Which pressure yields the wanted density for HfW2N3 (P2/m)

Runs with PBEsol in SIESTA search for the pressure that brings the density of HfW2N3 (P2/m) to 15.583 g/cm³, within 0.020 g/cm³. The available settings are 0, 2.5, 5 and 10 GPa, and nothing in between can be run.

Starting at 0 GPa yields 15.463 g/cm³. Because pressure raises the density, a value that is too low calls for a move toward 2.5 GPa. There the result is 15.577 g/cm³. This lies within the tolerance. Done in two runs.